**Crystals that contain gallium: selection by band gap**

The question addressed was which of 11 crystals that contain gallium would have a band gap of 1.10 eV with a tolerance of 0.10 eV. Calculations with r2SCAN in VASP 6.6.1 were performed on one candidate at a time. The calculations used structures that had previously been relaxed with PBEsol. The table below gives the known mean atomic mass of each candidate.

| candidate | mean atomic mass (u) |
|---|---|
| Al5GaP6 (P31m) | 33 |
| Sc2GaBN4 (Pm) | 28 |
| Al7GaCu4 (R3m) | 43 |
| Ga4AsP3 (Cm) | 56 |
| GaCo3N (Pm-3m) | 52 |
| GaAlN2 (Cm) | 31 |
| GaBAs2 (P-4m2) | 58 |
| Ga4SbAs2P (Pm) | 73 |
| LiGa3Tl3Bi (P4mm) | 130 |
| Sc6AlGaC2 (P4/mmm) | 39 |
| MgZnAl3GaO8 (R3m) | 26 |

Among crystals that contain gallium, a higher mean atomic mass had been found mostly to go with a smaller band gap in earlier results. The search made use of this trend.

The first calculation, for Al7GaCu4, yielded 0.00 eV. As the value fell short of the target, the next candidate was MgZnAl3GaO8, whose mean atomic mass was lower at 26 u. The result was 4.65 eV. A linear estimate based on the last two results gave a mean atomic mass of about 39 u. The candidate Sc6AlGaC2, with 39 u, was closest and resulted in 0.00 eV. By a linear estimate from the two latest results, the target corresponds to a mean atomic mass of about 36 u. The closest remaining candidate, Al5GaP6 at 33 u, yielded 2.05 eV. The search ended without a match. The results so far, together with the rule that guided the search, placed the mean atomic mass of the wanted crystal between 33 u and 39 u, but none of the untried candidates had a mean atomic mass in that range. The closest result was that of Al5GaP6, at 2.05 eV.